We looked for the biaxial strain in the (0001) plane that brings the volume per atom of Sr2BBrN2 (R-3m) to 21.17 Å³ (tolerance 0.04 Å³), calculating with revPBE+D3(BJ) in SIESTA 5.4.2. Calculations can only be run at the following settings: -3, -2, -1 and 0 %.

We started at 0 %, which gives 21.44 Å³.

Because stretching a crystal usually gives it more volume, a result that is too high calls for a move towards −1 %. That run gives 21.18 Å³.

Close enough to 21.17 Å³, so the search is complete.